This part of the work searches over biaxial strain in the (001) plane for LiHO (P4/nmm) until its strain normal to the plane matches 1.7 % to within 0.2 %, using LDA calculations in SIESTA. Only -2, -1, +1 and +2 % are open to us as settings for the runs.

We started at +2 % and got -2.7 %. Our current value is too low, and a crystal that is stretched in a plane usually gets thinner across it. That tells us which side to search, so the next setting was +1 %, giving -1.2 %. Following a straight line through the last two runs, the target should be near -0.9 %. At -1 %, the nearest setting available, we get 1.1 %. Since the last step was in the right direction but too short, we pushed on to -2 %, which gives 2.1 %. Between the neighbouring settings -2 % and -1 % lies the target of 1.7 %, and neither result lands within the tolerance. The nearest is -2 % at 2.1 %. For reference, a straight line through both results hits 1.7 % at about -1.6 %.